The pressure at which the Fermi velocity of InNiPd2 (F-43m) attains 4.929 ×10⁵ m/s, to within 0.010 ×10⁵ m/s, is to be determined. For this purpose, calculations are carried out with PBE using CP2K 2026.2. The settings open to calculation are restricted to 0, 2, 4 and 6 GPa.

At 0 GPa, the first run yields 4.735 ×10⁵ m/s. A value that is too low was obtained in the first run, which used the end point of the range of settings. The remaining settings all lie on one side of it, and 4 GPa is taken next. It gives 4.888 ×10⁵ m/s.

If the last two runs are joined by a straight line, the target is reached at about 5.1 GPa. The nearest setting that can be used is 6 GPa, where the value is 4.958 ×10⁵ m/s. The search ends without a setting that satisfies the tolerance. The target of 4.929 ×10⁵ m/s is enclosed by the results for 4 GPa and 6 GPa, two neighbouring settings, and the smaller deviation is found at 6 GPa, where the value is 4.958 ×10⁵ m/s. Linear interpolation places the target at about 5.2 GPa.